Which of 11 crystals of two elements has a minimum direct gap of 3.4 eV, within 0.1 eV? The minimum direct gap is calculated with PBE+D3(BJ) in CP2K for one candidate at a time. Before these calculations, the structures were relaxed with another method, r2SCAN.

Listed below is the mean atomic mass of every candidate, which is known in advance.

```
candidate    structure  mean atomic mass (u)
InCl3             R-3c                    55
SiC           wurtzite                    20
InBr3             R-3c                    89
BaH2              Pnma                    46
CsI3              Pnma                   128
BaH2          fluorite                    46
Cs2Te3          Cmc2_1                   130
SiC        zinc blende                    20
CdP2            Pna2_1                    58
BaH2          P6_3/mmc                    46
GeO2            P6_222                    35
```

Among crystals of two elements, a higher mean atomic mass has mostly gone with a smaller minimum direct gap in earlier results, and this guides the search.

1. For SiC (zinc blende), the first candidate, the result is 4.6 eV.
2. Too high a result calls for a higher mean atomic mass, and CdP2, with 58 u, gives 1.8 eV.
3. Linear estimation from the last two results suggests a mean atomic mass of about 36 u. Nearest among those left is GeO2, with 35 u, which gives 3.4 eV.

The crystal thus meets the target within the tolerance, and the search ended.